Calculations with PBEsol in Quantum ESPRESSO were run to find the biaxial strain in the (10-10) plane that brings the Fermi velocity of Zr (hcp) to 3.323 ×10⁵ m/s, within 0.005 ×10⁵ m/s. For this search, the permitted settings are 0, +1, +2 and +3 % and no others.

At 0 %, the first run gives 3.338 ×10⁵ m/s. A value that is too high, from a first run at an extreme setting, leaves settings on one side only. Next in line was +2 %, which gave 3.261 ×10⁵ m/s. The results at 0 % and +2 % lie on either side of the target. The run at +1 % in between yields 3.315 ×10⁵ m/s. The search ends without a match. Between 0 % and +1 %, which are neighbours among the available settings, the target of 3.323 ×10⁵ m/s is bracketed, yet both results miss the tolerance. The nearer one belongs to +1 % (3.315 ×10⁵ m/s), and linear interpolation puts the target at about +0.7 %.